### Screening crystals of four elements by formation energy

The task: among 12 crystals of four elements, find one with a formation energy of -1.9424 eV/atom, within 0.0700 eV/atom. Each candidate is calculated in turn with WC in SIESTA.

We start from earlier calculations. They give the following mean nearest-neighbour distance for the candidates.

```
candidate    structure  mean nearest-neighbour distance (Å)
GaIn5Sb5P           Cm                                2.690
ZnCd3Se2S2          Pm                                2.471
Sc2GeTe2Se2       Imm2                                2.710
Cs2CuAsBr6      P4/mmm                                2.850
TaCuRhRu          P4mm                                2.618
Al2AgAsSe2       I-4m2                                2.478
Y2AlInN4          P3m1                                2.098
Al2GaAsP2         Imm2                                2.396
Mg2GeSn5O8          Pm                                2.102
AlGa6As3P4         R3m                                2.395
BaTiB2O6           R-3                                1.578
Al2Ga3InSb6       P3m1                                2.688
```

A rule from earlier results applies to crystals of four elements. Those with a larger mean nearest-neighbour distance mostly have a higher formation energy. So the mean nearest-neighbour distance guides the choice.

1. The search begins with Al2Ga3InSb6. It gives -0.1011 eV/atom.
2. The value is above the target. Next is Y2AlInN4, with a smaller mean nearest-neighbour distance of 2.098 Å. It gives -1.2554 eV/atom.
3. Above target, so the search turns to a smaller mean nearest-neighbour distance. BaTiB2O6 has 1.578 Å and gives -2.9418 eV/atom.

After three runs, no match has turned up. The guiding rule, together with these results, places the wanted mean nearest-neighbour distance between 1.578 Å and 2.098 Å. No candidate left to try lies inside that window. Of all the crystals computed, Y2AlInN4 came nearest, with -1.2554 eV/atom.